# Which of the crystals that contain tin has the band gap we want

The goal is to find, among 10 crystals that contain tin, one with a band gap of 1.587 eV to within 0.080 eV. We compute the band gap candidate by candidate, using LDA in CP2K 2026.2. These calculations start from structures relaxed earlier with another method, namely PBE. Each candidate comes with a known mean atomic mass:

| candidate | structure | mean atomic mass (u) |
|---|---|---|
| Si3SnC4 | P3m1 | 31.4 |
| TiSnS4 | Imma | 49.1 |
| Si3Ge4Sn | I2_12_12_1 | 61.7 |
| SnSiO4 | C2 | 35.1 |
| Si7SnC8 | Cm | 25.7 |
| TiSnPb3C3 | P3m1 | 103.0 |
| Mg2SiSnN4 | Pm | 31.4 |
| SnSiO4 | Cmmm | 35.1 |
| Mn5FeSn2 | Amm2 | 71.0 |
| Si2GeSnO8 | Cmm2 | 31.3 |

Going by earlier results for crystals that contain tin, those whose mean atomic mass is higher mostly have a band gap that is smaller. That steers the next pick. Our first calculation is for Si7SnC8, which comes to 1.692 eV. That is too high, so a crystal with a higher mean atomic mass comes next: Si2GeSnO8, with a mean atomic mass of 31.3 u. It gives 1.890 eV. Here the rule of thumb fails, since Si2GeSnO8 ends up further from the target, so something besides the mean atomic mass plays a part. To bring the value down, we pick SnSiO4 (Cmmm), whose mean atomic mass of 35.1 u is higher. This yields 1.563 eV. So the search is over, since this crystal is the one being looked for.